Target: a minimum direct gap of 0.70 eV (within 0.01 eV) for BeCdSeS (P3m1). The biaxial strain in the (0001) plane is varied and each setting is calculated with PBEsol in Quantum ESPRESSO. The entries for this crystal cover -2.25, -1.5, -0.75 and 0 % and no other settings.

A first calculation at 0 % yields 0.99 eV. Because the first run, at the end of the range, gave too high a value, all remaining candidates lie on one side. The next is -1.5 %, with a result of 0.81 eV. A linear estimate through the last two points gives about -2.42 %, so the next run is at -2.25 %. It yields 0.70 eV. The setting -2.25 % meets the target, giving 0.70 eV.